Here the task is to tune the pressure until the density of LaYGa2O6 (P4/mmm) is 6.66 g/cm³, within 0.02 g/cm³. The runs are done with PBE in Quantum ESPRESSO. You can only run the calculation at the following settings: 0, 3, 6 and 12 GPa.

The first run, at 0 GPa, gives 6.62 g/cm³. At this point the result is too low, and pressure raises the density. The search therefore continues with 3 GPa, which yields 6.72 g/cm³. The search ends without a match. The target of 6.66 g/cm³ lies between the results for 0 GPa and 3 GPa, which are neighbours among the available settings, and both miss the tolerance. Of the two, 0 GPa comes closest with 6.62 g/cm³. Drawing a straight line between them puts the target at about 1.2 GPa.